Finding the biaxial strain in the (001) plane that gives MgS (rock salt) a chosen strain normal to the plane

This section looks for the biaxial strain in the (001) plane at which MgS (rock salt) has a strain normal to the plane of 1.038 %. A deviation of 0.100 % is allowed. The calculations use PBEsol in Quantum ESPRESSO 7.5. The set of possible settings is -2, -1, +1 and +2 %, and no others can be run.

The search begins at −1 %. Here the result is 0.545 %. So far the result is too low. Since a crystal that is stretched in a plane usually gets thinner across it, the next setting should be −2 %. The run with −2 % gives 1.104 %.

The result matches 1.038 % within the tolerance. So the search stops after two runs. An interpolation between the runs gives about −1.88 % for exactly 1.038 %.